Question: at which biaxial strain in the (001) plane does GaPN2O (Cm) reach a mean nearest-neighbour distance of 1.649 Å, to within 0.001 Å? The answer comes from PBEsol calculations run in VASP 6.6.1. Runs exist for -3, -1.5, 0, +1.5 and +3 % and for no other settings.

The search begins at +3 %, with a result of 1.665 Å. The value so far is too high. Since stretching a crystal usually moves its atoms apart, the next setting to try is 0 %, which gives 1.654 Å. Drawing a straight line through the last two results puts the target near -1.4 %. The nearest setting we can use is -1.5 %, with a result of 1.649 Å. This is close enough to the target of 1.649 Å, and the search ends after three runs.